Which of 11 crystals of four elements has a band gap of 3.445 eV, within 0.100 eV? The band gap is calculated for one candidate at a time. The calculations use LDA in GPAW 26.7.0. The structures came from an earlier relaxation. That relaxation used r2SCAN. For each candidate, the mean atomic mass is known in advance. It is shown below.

| candidate | structure | mean atomic mass (u) |
|---|---|---|
| Ga4In2AsP5 | Cm | 61.5 |
| In6As3P2N | P3m1 | 82.5 |
| ZrTi2Pb3O9 | Cm | 63.5 |
| YScNb2O8 | P2 | 37.3 |
| CoNiPtSi6 | Imm2 | 53.5 |
| ZrAl2PbO6 | R32 | 44.8 |
| Hg4TeSe2S | P4/mmm | 140.0 |
| Ti2WSi2Ge4 | C2 | 69.6 |
| ZrHfGe2O6 | Pmm2 | 51.1 |
| Hf2SiSnO8 | I-4m2 | 52.6 |
| Hf2TiSiO8 | Pm | 46.7 |

Earlier results cover crystals of four elements. In them, the band gap is mostly smaller where the mean atomic mass is higher. This helps decide which candidate to try. The first calculation is for ZrAl2PbO6. It gives a band gap of 2.083 eV. That is too low. So the next crystal should have a lower mean atomic mass. The choice is YScNb2O8, with a mean atomic mass of 37.3 u. It gives 3.518 eV. That is close enough to 3.445 eV. So this crystal is the answer. It took two runs.